**Looking through films with (110) faces for a target electron affinity**

The goal here is to find, among 10 films with (110) faces, a crystal with an electron affinity of 4.22 eV, within 0.08 eV. Each candidate is calculated separately with LDA in GPAW 26.7.0. Note the two steps: the structures were relaxed with HSE06, and the properties were calculated afterwards with a different method.

From earlier calculations, the candidates have the following values of band gap.

```
candidate,crystal structure,film,band gap (eV)
Ba3ZnN2O(110),P4/mmm,14.4 Å,0.23
CdSn4Se5(110),I4/m,13.2 Å,0.40
Pb3TeSe2(110),P2/m,7.6 Å,0.70
Cs4TlCl5(110),I4,15.1 Å,3.96
Ga2GeTe(110),I-42d,12.6 Å,0.50
Cu2SiS3(110),Cmc2_1,16.3 Å,1.45
Sr2SnO4(110),Cmce,13.0 Å,2.37
In2GeTe(110),I-42d,6.8 Å,0.39
SiN2(110),Pa-3,4.7 Å,0.20
MgVO3(110),Cmcm,4.7 Å,0.91
```

In earlier results for films with (110) faces, the band gap and the electron affinity mostly move in opposite directions, so a larger band gap points to a smaller electron affinity. This guides the choice.

For In2GeTe(110), the first candidate, the calculated electron affinity is 4.39 eV. Since the result is above the target, we look for a larger band gap. Ga2GeTe(110), at 0.50 eV, gives 4.28 eV. That is close enough to 4.22 eV, and the search among the crystals is complete.